## Pressure required for a target density of AlInAsP (Pmm2)

The pressure is sought at which AlInAsP (Pmm2) has a density of 4.449 g/cm³ within 0.020 g/cm³. Each run is a PBEsol calculation in VASP 6.6.1. Calculations are available only at 0, 1.5, 3 and 6 GPa.

Starting at 0 GPa gives 4.280 g/cm³. The current value is too low. It is known that pressure raises the density, so the search moves to 3 GPa and obtains 4.452 g/cm³. This meets the target within the tolerance, and no further runs are needed.